The task is to find the biaxial strain in the (001) plane that brings the band gap of TaVO5 (P2/m) to 1.86 eV, within 0.01 eV. Calculations with GLLB-SC in GPAW answer it. We relax the crystal structures with PBEsol before these calculations. We restrict the search to 0, +1, +2 and +3 %, since the setup allows runs at these settings only.

We start at 0 % and get 2.09 eV.
At the outermost setting the first run gives a value that is too high. The remaining candidates all lie on one side, and the next run, with +1 %, gives 2.00 eV.
A straight line through the last two runs reaches the target at about +2.6 %. The nearest available setting is +3 %, and it gives 1.85 eV.
This falls within the tolerance, which completes the search in three runs.

The following table collects every run from the steps above in the order we carried them out.

| strain (%) | band gap (eV) |
|---|---|
| 0 | 2.09 |
| 1 | 2.00 |
| 3 | 1.85 |